For MoN (P6_3/mmc), the strain normal to the plane depends on the biaxial strain in the (0001) plane. The aim is to find the setting that gives 0.7 % within a tolerance of 0.2 %, and PBE calculations in VASP are used for this. Calculations can be carried out at the following settings only: -3, -1.5, +1.5 and +3 %.

The first run, at -3 %, gives 1.7 %. The next setting is fixed by the observation that a crystal that is stretched in a plane usually gets thinner across it. As the present value is too high, the run is made at +1.5 %. It gives -0.8 %. The linear estimate from the last two runs is about -1.2 %. Since -1.5 % is the nearest available setting, it is chosen, and it gives 0.8 %. The target of 0.7 % is thus met within the tolerance, and the search is complete after three runs.